**Finding the biaxial strain in the (0001) plane that gives Sc3In2N5 (R-3m) a chosen density**

In this example we want to find the biaxial strain in the (0001) plane at which the density of Sc3In2N5 (R-3m) comes to 6.261 g/cm³, within 0.030 g/cm³. We answer this with calculations using PBEsol in VASP. Only -3, -1.5, 0, +1.5 and +3 % are available as settings for the runs, and any answer must be chosen from among them.

To get started, we calculate at −3 % and obtain 6.421 g/cm³.

Since the result so far is too high and since stretching a crystal usually lowers its density, the sensible next step is −1.5 %. Running it gives 6.279 g/cm³.

The result lies within the tolerance, which means the search is finished. Reaching 6.261 g/cm³ took two runs.